**Selecting crystals that contain nitrogen by density**

For 16 crystals that contain nitrogen, the question is which one has a density of 10.292 g/cm³ within 0.300 g/cm³. Runs use PET-OMAD-S with UPET 0.3.1, one crystal at a time. For every candidate the mean atomic mass is available beforehand:

| candidate | mean atomic mass (u) |
|---|---|
| AlGa4N5 (R3m) | 37.59 |
| Si2Ge3SnN8 (Pm) | 36.06 |
| Ti3Nb2W3N8 (P3m1) | 62.06 |
| Hf2W3N5 (R-3m) | 97.85 |
| Y2Sc2Ga2InN7 (Imm2) | 44.29 |
| TiTa2NbN4 (P2/m) | 69.84 |
| MgZn3Si4N8 (P1) | 27.80 |
| YAlInN3 (Cm) | 45.45 |
| GaIn2N3 (P3m1) | 56.90 |
| Sc4InN5 (C2/m) | 36.47 |
| GaIn3As2N2 (P-4m2) | 74.01 |
| GaAl3N4 (Pm) | 25.84 |
| Hf2Ru5N7 (C2/m) | 68.60 |
| InB2PN2 (P3m1) | 32.57 |
| TiTaCN (P3m1) | 63.71 |
| ZrHf2Si3N8 (P1) | 46.04 |

In earlier results for crystals that contain nitrogen, those whose mean atomic mass is higher mostly have a higher density. The selection follows this rule, restricted to crystals that contain nitrogen.

The first candidate is Hf2W3N5, with a density of 15.437 g/cm³. Too high: the search moves to a lower mean atomic mass, choosing Hf2Ru5N7 (68.60 u). The result is 11.450 g/cm³. The last two results, joined by a straight line, point to a mean atomic mass of about 60.10 u. Of the remaining crystals, Ti3Nb2W3N8 (62.06 u) is nearest, with 10.302 g/cm³. This crystal is the one that was looked for. No further candidates are checked.